Search among crystals of three elements for a target refractive index

Sought is a crystal among 13 crystals of three elements whose refractive index is 1.910 (within 0.050). Candidates are calculated one after the other with r2SCAN+D4, using the unnamed code. Prior to these calculations, the structures were relaxed with r2SCAN.

Values of minimum direct gap, known for each candidate from previous calculations, are summarised in the following table.

```
candidate        minimum direct gap (eV)
BeCd2Se3 (Cc)                      1.777
BiBrO (Pnma)                       3.307
Zn2SeS (R3m)                       2.059
CuPN2 (I-42d)                      2.374
MgCd2Se3 (Cc)                      1.742
AlAgO2 (R-3m)                      3.376
MgZn4O5 (C2/m)                     2.412
CaMg3Se4 (Cm)                      3.195
In2TeS (Pmn2_1)                    1.590
Mg5Zn2O7 (C2/m)                    4.476
AlPO4 (I-4)                        6.500
NaMgF3 (Pnma)                      8.046
MgSiP2 (I-42d)                     1.617
```

For crystals of three elements, earlier results indicate that the refractive index is mostly lower when the minimum direct gap is larger. This trend was applied when selecting candidates.

A first calculation for NaMgF3 yields 1.379.

The result is below the target. AlPO4, whose minimum direct gap is smaller (6.500 eV), is calculated next, and 1.447 is obtained.

The value lies below the target, and a candidate with a smaller minimum direct gap is taken: Mg5Zn2O7 (4.476 eV), which gives 1.853.

Too low a value is found, so the search moves to a smaller minimum direct gap. For AlAgO2, with 3.376 eV, 2.309 is obtained.

Search outcome: no match. According to the guiding rule and the values computed so far, the wanted crystal should have a minimum direct gap in the range 3.376 eV to 4.476 eV. No candidate left untested falls within this range. The closest value, 1.853, was given by Mg5Zn2O7.